For BaTaO3 (cubic perovskite), we look for the biaxial strain in the (111) plane that gives a strain normal to the plane of 1.97 % within 0.20 %, using PBEsol calculations in Quantum ESPRESSO. We restrict the calculations to the settings -2, -1, +1 and +2 %, since the setup admits no others.

The first run, at +1 %, gives −0.96 %. The current value is too low. Since a crystal that is stretched in a plane usually gets thinner across it, the search moves to −2 %, which gives 2.04 %. With this result inside the tolerance around the target of 1.97 %, the search concludes after two runs. Between the runs, linear interpolation puts the exact value of 1.97 % near −1.93 %.